Take Si2GeSnO8 (Pm). We change its pressure until the band gap is 3.030 eV, within 0.020 eV. The calculations are rSCAN, done in VASP. The structures were relaxed beforehand. That was done with PBE. The catch is that runs exist for 0, 2.5, 5 and 7.5 GPa and for nothing in between.

Start with 0 GPa. The value comes out at 2.656 eV. At the extreme setting used first, the computed value is too low. The remaining settings lie on a single side, and 2.5 GPa is taken next. It gives 2.788 eV.

The last two runs define a straight line. That line reaches the target around 7.1 GPa. So we go to 7.5 GPa, which gives 3.043 eV. That is close enough to the target. The search took three runs.